Using VASP with PBEsol, I looked for the share of Zn replaced by Be at which the volume per atom of ZnTe (zinc blende) came to 22.2 Å³, allowing a deviation of 0.3 Å³. The set of settings open to calculation was 0, 25, 50, 75 and 100 %, and nothing else.

I started at 50 %, which gave 24.9 Å³. Too high, and one point was not enough to know the direction. A second run at 0 % gave 27.9 Å³.

A straight line through the last two runs reached the target at about 95 %. The nearest available setting was 100 %, which gave 22.1 Å³. Since that was close enough to 22.2 Å³, no further runs were needed.